This section searches 11 crystals that contain silicon for one with a mean nearest-neighbour distance of 1.847 Å, within 0.040 Å, calculating one candidate at a time with PBEsol in GPAW 26.7.0.

Below, each candidate appears with its known mean atomic mass.

<table>
<tr><th>candidate</th><th>structure</th><th>mean atomic mass (u)</th></tr>
<tr><td>YTiSi</td><td>P4/nmm</td><td>54.95</td></tr>
<tr><td>Si5Ge2</td><td>Cm</td><td>40.81</td></tr>
<tr><td>Ba2SiGeF12</td><td>C2/m</td><td>37.71</td></tr>
<tr><td>HfTiSiGe</td><td>Pmma</td><td>81.77</td></tr>
<tr><td>TiSiO4</td><td>P321</td><td>23.32</td></tr>
<tr><td>SiSn3Pb2</td><td>Cm</td><td>133.10</td></tr>
<tr><td>Zr2CuAgSi4</td><td>P-4m2</td><td>58.28</td></tr>
<tr><td>ZrMoSi</td><td>P-62m</td><td>71.75</td></tr>
<tr><td>WSi2</td><td>P6_422</td><td>80.00</td></tr>
<tr><td>Ta2W2Si3Ge</td><td>Pmm2</td><td>110.81</td></tr>
<tr><td>SiGeO4</td><td>Pmn2_1</td><td>27.45</td></tr>
</table>

Earlier results for crystals that contain silicon show that those with a higher mean atomic mass mostly also have a larger mean nearest-neighbour distance. This guides the choice of candidates.

1. First comes HfTiSiGe, whose mean nearest-neighbour distance comes out as 2.622 Å.
2. Since the result is too high, the next candidate has a lower mean atomic mass. TiSiO4, with 23.32 u, gives 1.701 Å.
3. According to a straight line through the last two results, the target corresponds to a mean atomic mass near 32.59 u. Ba2SiGeF12, whose mean atomic mass of 37.71 u is closest among those left, yields 1.892 Å.
4. The next candidate, SiGeO4, has a lower mean atomic mass (27.45 u), as the last result was too high. It gives 1.821 Å.

The target of 1.847 Å is met within the tolerance by this crystal, and no further candidates are needed.